One of 10 crystals of space group P-6m2 that contain germanium with a mean nearest-neighbour distance of 2.377 Å, within a tolerance of 0.030 Å, is sought. The candidates are calculated in turn with PBE, using VASP 6.6.1.

For all candidates the mean atomic mass is known in advance. The values are given in the following table.

```
candidate   mean atomic mass (u)
Co4GeP                      56.6
CdNi2Au2Ge                 116.1
Ni4Si3Ge3                   53.7
MgAu4Ge                    147.5
Co4GeBi                     86.2
Y2MgGeS6                    46.7
BaLaZn2Ge2                  92.0
HfGeO4                      52.5
Ti6CrGeC4                   38.3
In2CdGeO6                   51.1
```

In earlier results for crystals of space group P-6m2 that contain germanium, the mean nearest-neighbour distance mostly rises with the mean atomic mass, a higher mean atomic mass going with a larger mean nearest-neighbour distance. This trend guides the selection.

A value of 1.809 Å results for HfGeO4, the first candidate. To raise the result, a crystal with a higher mean atomic mass is required, and CdNi2Au2Ge, with 116.1 u, is selected. It gives 2.622 Å. If the last two results are joined by a straight line, the target corresponds to a mean atomic mass of about 96.9 u. Among the remaining crystals, BaLaZn2Ge2, at 92.0 u, lies nearest. It yields 2.814 Å. For BaLaZn2Ge2, the result departs from the target instead of approaching it. The mean atomic mass therefore cannot be the sole guide, and the search goes on. To lower the result, a crystal with a lower mean atomic mass is required, and Ni4Si3Ge3, with 53.7 u, is selected. It gives 2.381 Å. With this, the crystal that was sought has been found.